### Searching among crystals that contain nitrogen for a given effective hole mass

In this exercise we look among 10 crystals that contain nitrogen for one with an effective hole mass of 0.400 mₑ, within 0.060 mₑ. The effective hole mass is calculated for one candidate at a time with PBE in VASP. For every candidate the band gap is known from earlier calculations, and the table below summarises these values.

```
candidate           band gap (eV)
Y4Sc2AlInN8 (P1)            0.972
Y2AlBN4 (Cm)                1.802
NaLiSi4N6 (Cm)              4.461
Mg3ZnSi2Ge2N8 (P1)          2.950
Sc4In3N7 (C2/m)             1.403
Y2ScInN4 (R3m)              0.873
ScAl2InN4 (R3m)             1.552
NaSiGeN3 (Cm)               2.889
AlGa2P2N (Cm)               0.368
LiZnN (P-43m)               0.761
```

Since earlier results for crystals that contain nitrogen show that those with a larger band gap mostly have a larger effective hole mass, we let the band gap guide our choice. As a first candidate we take NaSiGeN3, which gives 1.561 mₑ. Since we are above the target, the next candidate should have a smaller band gap. We choose Y2ScInN4, whose band gap is 0.873 eV, and get 0.439 mₑ. That makes this crystal the one sought, and no further candidates need to be checked.